### Which biaxial strain in its plane gives WS2 (single layer) the mean nearest-neighbour distance we want

Using Stillinger-Weber in LAMMPS, we look for the biaxial strain in its plane at which WS2 (single layer) reaches a mean nearest-neighbour distance of 2.4421 Å, allowing 0.0030 Å either way. Only a fixed set of settings is available for runs, namely 0, +1, +2 and +4 %.

At 0 %, the first calculation gives 2.3895 Å. Running +2 % next gives 2.4153 Å. The choice of side comes from the fact that stretching a crystal usually moves its atoms apart, and the value before it was too low. Drawing a straight line through the last two results puts the target near +4.1 %. We run the closest setting, +4 %, and get 2.4408 Å. This is close enough to the target of 2.4421 Å, which ends the search after three runs.